# Matching a target mean nearest-neighbour distance within a set of crystals that contain silicon

We want to find, among 8 crystals that contain silicon, one whose mean nearest-neighbour distance is 2.508 Å to within 0.030 Å. Each candidate is calculated in turn with optB88-vdW in SIESTA 5.4.2. We already have the mean atomic mass for all candidates, and it is listed here.

```
candidate	mean atomic mass (u)
NiIr2Si6 (I4/mmm)	68
FeSi (P2_13)	42
Y2Si2O7 (C2/m)	31
SiO2 (Pccn)	20
NiSi2 (fluorite)	38
Pd3IrSi3Ge (Pm)	84
LaIr3Si2 (P6/mmm)	129
SiSn (zinc blende)	73
```

Earlier results for crystals that contain silicon show that those with a higher mean atomic mass mostly have a larger mean nearest-neighbour distance, and this guides which candidate to try next.

The first candidate is FeSi, and its mean nearest-neighbour distance comes out as 2.286 Å.

Because the result is too low, we choose NiIr2Si6 next, whose mean atomic mass of 68 u is higher. Its value is 2.440 Å.

A linear estimate based on the last two results points to a mean atomic mass of about 79 u. Among the candidates still open, Pd3IrSi3Ge (84 u) is nearest, giving 2.454 Å.

Below target. The next choice is LaIr3Si2, with a higher mean atomic mass of 129 u. Its result is 2.607 Å.

The search is closed without a match. In the course of four runs, the computed results and the search rule together indicated that the crystal we want should have a mean atomic mass between 84 u and 129 u, yet none of the candidates still left to try has a mean atomic mass in that span. The closest we came was with Pd3IrSi3Ge, at 2.454 Å.